Which of 10 films that contain oxygen has an ionisation energy of 5.196 eV, within 0.200 eV? The ionisation energy is calculated with optB88-vdW in CP2K 2026.2, one candidate at a time. A separate method, PBE, was used to relax the structures first. The band gap of every candidate is known from previous calculations. Here they are.

```
candidate       crystal structure                   film  band gap (eV)
TiWO4(001)                 P2_1/c                  5.0 Å          0.414
In2Ge2O7(110)                C2/m                 10.6 Å          1.453
GeO2(001)                       –  9 Å, O at the surface          0.512
Cu3AuSO(11-20)                R3m                  9.8 Å          0.796
Na6PbO5(100)                 I4mm                 11.7 Å          0.162
ZrHfO4(100)                 I-4m2                  8.0 Å          3.992
TiGe2O6(001)                   C2                 11.7 Å          3.523
SiGeO4(001)                  P2_1                 21.4 Å          2.549
BaSrO2(110)                P4/mmm                 10.9 Å          1.887
Ta2O5(010)                   Cmmm                  6.6 Å          1.925
```

For films that contain oxygen, the band gap and the ionisation energy tend to rise together. Earlier results show that a larger band gap mostly means a higher ionisation energy. The search follows that hint.

The first calculation is for TiGe2O6(001). It yields 8.679 eV. The result is too high. The next pick is In2Ge2O7(110), with a smaller band gap of 1.453 eV. It returns 7.729 eV. That is too high, so the next candidate should have a smaller band gap. The choice is Na6PbO5(100), whose band gap is 0.162 eV. It gives 3.846 eV. Following a straight line through the last two points leads to a band gap of about 0.611 eV. Among the remaining crystals, GeO2(001) is closest, at 0.512 eV. It yields 7.280 eV. By a linear estimate, the target sits at a band gap of about 0.300 eV. The best match left is TiWO4(001), whose band gap is 0.414 eV. The calculation gives 5.193 eV. It lies within the tolerance, so this is the crystal that was sought. The search took five runs.